Among 9 crystals that contain potassium, we search for one whose formation energy equals -0.8139 eV/atom to within 0.0700 eV/atom. Each candidate is calculated in turn with PBEsol in the unnamed plane-wave code. The mean nearest-neighbour distance of every candidate is already known from earlier calculations and is collected below.

| candidate | structure | mean nearest-neighbour distance (Å) |
|---|---|---|
| KNbWO6 | Imma | 2.0225 |
| KInSe2 | R-3m | 2.8990 |
| KYCuO3 | Imm2 | 2.0485 |
| K2Ag4IBrCl4 | Pm | 2.6979 |
| KBi2 | cubic Laves | 3.5330 |
| K4Se5S | Cm | 2.6901 |
| KLaSn2O6 | P4/mmm | 2.1833 |
| RbK5F6 | C2/m | 2.6355 |
| KTlAs2F12 | P-1 | 1.9031 |

The choice of candidates is guided by earlier results for crystals that contain potassium, in which a larger mean nearest-neighbour distance usually came with a higher formation energy. The search starts with KNbWO6, whose formation energy is found to be -2.4368 eV/atom. As the value is too low, the next candidate should have a larger mean nearest-neighbour distance. For KInSe2, with 2.8990 Å, the calculation gives -0.8500 eV/atom. This meets the target: KInSe2 has a value of -0.8500 eV/atom, and the search is complete after two runs.